To find which of 14 crystals of space group P-43m reaches a volume per atom of 14.44 Å³ (within 0.70 Å³), I ran SCAN+rVV10 in VASP 6.6.1 on one candidate after another.

For each candidate I already had the mean atomic mass, shown in this table.

```json
[
  {"candidate": "ScIn3N4", "mean atomic mass (u)": 56},
  {"candidate": "ZnHg3S4", "mean atomic mass (u)": 99},
  {"candidate": "Li8Al3GaRh4", "mean atomic mass (u)": 39},
  {"candidate": "Sc3InN4", "mean atomic mass (u)": 38},
  {"candidate": "In4Bi3As", "mean atomic mass (u)": 145},
  {"candidate": "CaHF", "mean atomic mass (u)": 20},
  {"candidate": "GaAl3As4", "mean atomic mass (u)": 56},
  {"candidate": "Al3GaSb4", "mean atomic mass (u)": 80},
  {"candidate": "Ga3InAs4", "mean atomic mass (u)": 78},
  {"candidate": "Cd4TeS3", "mean atomic mass (u)": 84},
  {"candidate": "Zn3HgS4", "mean atomic mass (u)": 66},
  {"candidate": "In4BiAs3", "mean atomic mass (u)": 112},
  {"candidate": "Cd4Te3S", "mean atomic mass (u)": 108},
  {"candidate": "GaIn3As4", "mean atomic mass (u)": 89}
]
```

For crystals of space group P-43m, earlier results show that those with a higher mean atomic mass mostly have a larger volume per atom, so I used that to guide the choice.

I started with Cd4Te3S, which gives 31.87 Å³.

With the value too high, the next candidate is CaHF, with a lower mean atomic mass (20 u). It yields 13.28 Å³.

Linearly, the last two results point to a mean atomic mass of about 25 u. The nearest remaining crystal is Sc3InN4 with 38 u. It comes out at 14.65 Å³.

This is the one, and the search ends here.